The aim is to find the pressure that brings the minimum direct gap of AgCNO (P2_1/m) to 4.923 eV, within 0.007 eV. We answer this with GLLB-SC in GPAW. Before computing these values, we optimize the structures with r2SCAN+D3(BJ). The available settings are limited to 0, 1.5, 3 and 4.5 GPa.

The first run, at 3 GPa, gives 4.880 eV. Since one run alone does not reveal the direction and the value is too low, we try 4.5 GPa next and obtain 4.848 eV.

The last two runs define a straight line that meets the target at about 1.0 GPa. We therefore calculate at 1.5 GPa, the nearest option, which gives 4.923 eV. We reach the target at 1.5 GPa with 4.923 eV, using three runs altogether.